**Share of Ga replaced by Al as a route to a target mean nearest-neighbour distance in Ga3InO6 (R3)**

Task: find the share of Ga replaced by Al that gives Ga3InO6 (R3) a mean nearest-neighbour distance of 1.93 Å, within 0.01 Å. The answer comes from PBE calculations done in VASP. The available settings are 0, 33.3, 66.7 and 100 %, and no others can be run.

A first run at 33.3 % gives 1.96 Å.

The value is too high. With only one run the direction is unknown, so the next run is at 100 %. It gives 1.91 Å.

Drawing a straight line through the last two results puts the target near 73 %. The next run is at 66.7 %, the nearest setting available, and gives 1.93 Å.

This is within the tolerance, and the search ends after three runs.